The aim here is to find the biaxial strain in the (0001) plane at which the volume per atom of Ga3InTe4 (P3m1) reaches 31.868 Å³, to within 0.070 Å³. This was done with calculations using MACE-MPA-0+D3(BJ) in MACE 0.3.16. For this part of the report, the only settings that could be modelled were 0, +1, +2 and +3 %.

At 0 %, the first calculation gives 30.562 Å³. It is known that stretching a crystal usually gives it more volume. As the result up to this point was too low, this pointed towards +2 %, which gave 31.423 Å³.

The last two runs, joined by a straight line, point to about +3.0 %. At +3 %, the closest setting to that, the value is 31.875 Å³. This is within the tolerance, so the search ended here.